Work function across films that contain oxygen: a screening study

Which of the 15 films that contain oxygen reaches a work function of 2.69 eV, within 0.10 eV? To answer this, PBEsol calculations in Quantum ESPRESSO are run for one candidate at a time.

The table below lists the mean nearest-neighbour distance for each candidate, taken from earlier calculations.

| candidate | crystal structure | film | mean nearest-neighbour distance (Å) |
|---|---|---|---|
| VO2(001) | P4_2/mnm | 5.6 Å | 1.77 |
| Cr2SO3(100) | – | 9 Å, S at the surface | 1.89 |
| RhO2(100) | rutile | 8.9 Å | 1.94 |
| TiO(100) | C2/m | 7.9 Å | 2.03 |
| Cu3SO2(101) | – | 8 Å, S at the surface | 1.94 |
| CoPtSeO(11-20) | R3m | 9.2 Å | 2.00 |
| HfWO4(010) | Cmmm | 10.4 Å | 1.98 |
| BaHfO2(11-20) | R3m | 3.7 Å | 2.19 |
| LiNbO2(11-20) | P6_3/mmc | 4.3 Å | 1.93 |
| Ti2SO(010) | Imm2 | 6.1 Å | 2.08 |
| TaNb4O5(110) | – | 10 Å, Ta at the surface | 2.00 |
| Ca2CuO3(001) | Immm | 18.1 Å | 2.05 |
| LiCoO2(11-20) | R-3m | 4.2 Å | 1.87 |
| Sr2VO4(001) | I4/mmm | 12.6 Å | 2.10 |
| LaO(110) | rock salt | 9.0 Å | 2.46 |

The choice draws on earlier results for films that contain oxygen: those with a larger mean nearest-neighbour distance mostly show a smaller work function.

First in line is VO2(001), whose work function is 4.83 eV.

The value lies above the target, so the search turns to a larger mean nearest-neighbour distance and takes TiO(100), at 2.03 Å. This gives 3.30 eV.

A straight line through the last two results puts the target at a mean nearest-neighbour distance of about 2.13 Å. Of those left, Sr2VO4(001) comes nearest (2.10 Å), and it gives 1.82 eV.

From a linear estimate through the last two results, the target lies near a mean nearest-neighbour distance of 2.06 Å. The closest remaining candidate is Ca2CuO3(001), at 2.05 Å, which gives 2.69 eV.

This crystal is the one the search was looking for, found after four runs.